## Volume per atom of SrSe (rock salt) as a function of strain along [001] under uniaxial stress

The volume per atom of SrSe (rock salt) was to be brought to 31.48 Å³, within 0.03 Å³, by choice of the strain along [001] under uniaxial stress. The runs used PBE in SIESTA. Only the settings -0.75, 0, +0.75 and +1.5 % were available for the runs.

A first run at +0.75 % gave 31.64 Å³. Because stretching a crystal usually gives it more volume and the value so far was too high, the setting -0.75 % was tried next. It gave 31.29 Å³. From the last two runs, a linear estimate pointed to about +0.06 %. At 0 %, the nearest setting available, the result was 31.47 Å³. This was close enough to 31.48 Å³, and the search was closed after three runs.

The table below records every run in the order in which it was carried out.

| strain (%) | volume per atom (Å³) |
|---|---|
| 0.75 | 31.64 |
| -0.75 | 31.29 |
| 0 | 31.47 |